On the biaxial strain in the (001) plane at which LaNbO4 (I4_1/a) attains a prescribed density

To find the biaxial strain in the (001) plane that brings the density of LaNbO4 (I4_1/a) to 5.626 g/cm³ within 0.009 g/cm³, a series of PBE calculations was run in VASP 6.6.1. Calculations are, however, available only at -1, 0, +1 and +2 %, so the answer must be drawn from these settings alone.

A first calculation at 0 % produces 5.686 g/cm³. Because stretching a crystal usually lowers its density, a value that is too high indicates which side of the range to explore. The next run, at +1 %, yields 5.623 g/cm³. This falls within the tolerance, and the search concludes after two runs.